**The formation energy of crystals of four elements and a search for a target value**

Among 13 crystals of four elements, I look for one with a formation energy of -1.419 eV/atom, allowing 0.060 eV/atom either way. Each candidate is calculated separately with r2SCAN in the unnamed plane-wave code. The following list shows the mean atomic mass of all candidates, which is available before the search begins.

```
candidate,structure,mean atomic mass (u)
CoPt3SiGe3,Pm,111.27
Al2W2S7O,Imm2,55.17
CdHgTeS,P-4m2,118.16
Sc4Au4GeSn3,P-43m,116.37
WMoSiGe3,Cm,87.63
ZrHf2TiN4,P4mm,69.01
SrCuAgGe2,I-4m2,80.86
Y2ScInN4,I-4m2,49.20
MgZnSnO3,P3m1,42.73
TiTa2Nb2N5,R3m,66.56
ZrHfSiGe,P4/mmm,92.61
Na3PSe2S2,Fmm2,40.25
Zr2TiSiO8,Cmmm,32.20
```

Earlier results on crystals of four elements link a higher mean atomic mass to a higher formation energy in most cases, and I rely on that when picking candidates.

I begin the search with CoPt3SiGe3 and obtain a formation energy of -0.450 eV/atom. Too high, so the next candidate should have a lower mean atomic mass. I pick SrCuAgGe2, with 80.86 u, which gives -0.351 eV/atom. Contrary to the rule of thumb, SrCuAgGe2 takes the value further from the target. Evidently the mean atomic mass does not decide everything, and I continue. Since the value is too high, I choose a crystal with a lower mean atomic mass, namely MgZnSnO3 at 42.73 u. Its result is -1.786 eV/atom. Fitting a straight line through the two latest results, I estimate a mean atomic mass of about 52.48 u. No remaining crystal is closer than Al2W2S7O, with 55.17 u, which gives -0.903 eV/atom. From the last two results, a straight line suggests a mean atomic mass near 47.90 u. I take Y2ScInN4, the nearest of those left at 49.20 u, and obtain -1.461 eV/atom. So this is the crystal the search was after, and I stop here.